Setting the mean nearest-neighbour distance of Si (diamond) by biaxial strain in the (001) plane

Calculations with PBEsol in VASP determine at which biaxial strain in the (001) plane the mean nearest-neighbour distance of Si (diamond) reaches 2.339 Å, to within 0.001 Å. No setting other than -2.4, -1.6, -0.8 and 0 % can be run.

A first calculation at 0 % returns 2.354 Å. So far the result is too high. Because stretching a crystal usually moves its atoms apart, the search moves to −1.6 %. The result there is 2.339 Å. The value falls within the tolerance, and no further runs are needed.